This workflow searches for the pressure that brings the lattice parameter a of KF (rock salt) to 4.998 Å (tolerance 0.010 Å). Each run is a PBEsol calculation in GPAW 26.7.0. The workflow supports runs at the following settings only: 0, 3, 6 and 9 GPa.

We start at 0 GPa, which gives 5.300 Å. Because pressure usually shortens the lattice parameters and the current value is too high, the workflow selects 3 GPa as the next setting. It returns 5.171 Å. Drawing a straight line through the two most recent points suggests about 7.0 GPa. The closest setting that can be used is 6 GPa, yielding 5.077 Å. The last two runs, joined by a straight line, point to about 8.5 GPa. Running at the nearest available setting, 9 GPa, gives 5.003 Å. This lies within the tolerance, so the search ends.